**A search for a wanted elastic constant C12 among crystals that contain zirconium**

The question is which of 14 crystals that contain zirconium has an elastic constant C12 of 77.0 GPa, within 5.0 GPa. The elastic constant C12 is calculated for one candidate at a time, with PET-OMat-S in UPET 0.3.1. Earlier calculations give the mean nearest-neighbour distance of each candidate. The table lists them.

```
candidate            mean nearest-neighbour distance (Å)
Zr2MoN3 (P-3m1)                                    2.238
Zr2Ta2VN5 (P-6m2)                                  2.210
Sr2ZrNbO6 (P4/mmm)                                 2.226
ZrInNiAu (P4mm)                                    2.816
Zr2Hf3N5 (I4/mmm)                                  2.255
ZrTlCuN2 (P-4m2)                                   2.292
Ba2Zr2Ge3O12 (R-3)                                 1.995
ZrCo3P2 (P6/mmm)                                   2.361
ZrHfCrN3 (P3m1)                                    2.175
ZrRu2Si2 (I4/mmm)                                  2.507
ZrTa2Nb2N5 (R3m)                                   2.213
Zr4Co4Sb3P (P-43m)                                 2.578
Zr5AuSn3 (P6_3/mcm)                                2.924
ZrNb4AlN6 (P3m1)                                   2.183
```

Among crystals that contain zirconium, a larger mean nearest-neighbour distance mostly goes with a lower elastic constant C12. Earlier results show this. We use it to choose the next candidate.

We start with ZrRu2Si2. The calculation gives 133.2 GPa. The value is too high. We therefore choose a crystal with a larger mean nearest-neighbour distance. That crystal is ZrInNiAu, with 2.816 Å. It gives 77.9 GPa. This crystal meets the target within the tolerance. No further candidates are needed.